The aim is to find the share of Ba replaced by Sr giving BaS (rock salt) a density of 3.752 g/cm³, accurate to 0.030 g/cm³. Each run is an r2SCAN calculation in GPAW. We can run calculations at 0, 25, 75 and 100 % and at no other settings.

The first run, at 25 %, gives 4.061 g/cm³. Too high, then, and with one run there is no telling which direction helps. A run at 0 % follows and yields 4.211 g/cm³. The linear estimate based on the last two results is about 76 %, so the next run is at 75 %, the nearest available setting. It gives 3.755 g/cm³. The result lies within the tolerance, which ends the search after three runs.